Screening crystals of space group R3 for a specified band gap

Out of 10 crystals of space group R3, I looked for one with a band gap of 4.105 eV, within 0.100 eV. Each candidate was calculated in turn using PBEsol in Quantum ESPRESSO. For each of the candidates, the formation energy is known from previous calculations. These values are given below.

```json
[
  {"candidate": "V2IrRuO6", "formation energy (eV/atom)": -1.5238},
  {"candidate": "Ir3RuSi3Ge", "formation energy (eV/atom)": -0.5114},
  {"candidate": "Hf3Sn3N8", "formation energy (eV/atom)": -0.6646},
  {"candidate": "InAgAu4", "formation energy (eV/atom)": -0.1075},
  {"candidate": "Ga2InSb3", "formation energy (eV/atom)": -0.0839},
  {"candidate": "Na3LiNb4O12", "formation energy (eV/atom)": -2.5846},
  {"candidate": "KNaTaNbO6", "formation energy (eV/atom)": -2.6297},
  {"candidate": "NaLiTiMoO6", "formation energy (eV/atom)": -2.4007},
  {"candidate": "ScAl2Ga5O12", "formation energy (eV/atom)": -2.4174},
  {"candidate": "GaIn3C6N12", "formation energy (eV/atom)": -0.0132}
]
```

For crystals of space group R3, earlier results suggest that a higher formation energy usually goes with a smaller band gap. This trend helped to decide which candidate to try next.

The search started with Ir3RuSi3Ge, giving a band gap of 0.000 eV.

As this is too low, a crystal with a lower formation energy was needed, and KNaTaNbO6, at -2.6297 eV/atom, gives 4.110 eV.

This is close enough to 4.105 eV to meet the tolerance, so this crystal is the one that was wanted.